Here is our question. Which of 11 crystals that contain aluminium has a shear modulus of 63.9 GPa, within 4.0 GPa? We calculate the shear modulus for one candidate at a time, using PET-OMAD-S in UPET.

Before we start, let us look at what is known. Earlier calculations provide the volume per atom of each candidate. The table lists them.

\begin{tabular}{lr}
\hline
candidate & volume per atom (Å³) \\
\hline
Ti2AlW (P4\_2/mmc) & 15.6 \\
AlB2SbP2 (P3m1) & 16.5 \\
Mg5Al3 (Amm2) & 19.7 \\
AlRh2Mo (P4/mmm) & 13.7 \\
AlGaSbP (Cm) & 24.2 \\
YSc2AlN4 (P2/m) & 11.4 \\
SrAl2Bi2 (P6\_3/mmc) & 31.5 \\
Al5InSb5As (Cm) & 28.8 \\
AlGa3Bi3P (Cm) & 28.4 \\
Al2GaAs3 (P3m1) & 22.9 \\
TaNbAl6 (Cmmm) & 15.6 \\
\hline
\end{tabular}

The volume per atom is a good guide here. For crystals that contain aluminium, earlier results show that a larger volume per atom mostly means a lower shear modulus. We choose candidates with this in mind.

1. The first candidate is Al5InSb5As. Its shear modulus comes out as 26.3 GPa.
2. The target is higher than this. We move to a crystal with a smaller volume per atom. That is Al2GaAs3, at 22.9 Å³. The result is 36.5 GPa.
3. This result is too low. So we pick a crystal with a smaller volume per atom. We choose Mg5Al3, whose volume per atom is 19.7 Å³. It gives 8.3 GPa.
4. The result for Mg5Al3 is a surprise. It lies further from the target, although the volume per atom suggested otherwise. The volume per atom is not the only factor. The search continues. Since the last result is too low, tried AlRh2Mo (a smaller volume per atom, 13.7 Å³) and got 127.0 GPa.
5. A linear estimate from the last two results places the target near a volume per atom of 16.9 Å³. The closest remaining candidate is AlB2SbP2, at 16.5 Å³, giving 61.6 GPa.

This is the crystal we were looking for. The search stops here.